The target is an ionisation energy of 3.86 eV, within 0.08 eV. The candidates are 15 films with (11-20) faces. Each run uses HSE06 in VASP on one candidate. The crystal structures had been relaxed with PBEsol before these calculations. Earlier calculations give the band gap for every candidate. They are listed below.

```
candidate,crystal structure,film,band gap (eV)
NaSnN(11-20),P6_3mc,10.0 Å,1.318
GaAlAs2(11-20),P3m1,8.0 Å,2.105
Sc2AlCu3O6(11-20),–,"10 Å, Al at the surface",3.610
SnPbTeS(11-20),R3m,6.5 Å,0.688
ScAlN2(11-20),P3m1,6.7 Å,3.244
MnCdTe2(11-20),P3m1,9.0 Å,2.144
AlInO3(11-20),R3c,10.3 Å,3.389
Cd2SeS(11-20),P3m1,10.5 Å,2.518
Ga2CS(11-20),R3m,10.5 Å,1.868
ZnHgSe2(11-20),P3m1,8.3 Å,2.118
AlInP2(11-20),P3m1,4.0 Å,2.830
Si3Sn(11-20),P3m1,"4.0 Å, H-capped",3.507
Pb2SeS(11-20),P3m1,10.4 Å,0.918
CaMgTe2(11-20),P3m1,11.8 Å,3.244
Al2SbAs(11-20),R3m,10.5 Å,1.051
```

Within films with (11-20) faces, the ionisation energy is mostly higher where the band gap is larger. This rule from earlier results directs the search.

A first calculation for Si3Sn(11-20) yields an ionisation energy of 5.95 eV. Too high a value calls for a smaller band gap. The next candidate is NaSnN(11-20), at 1.318 eV. The result is 3.88 eV. The result matches the target of 3.86 eV within the tolerance. The search ends with this crystal.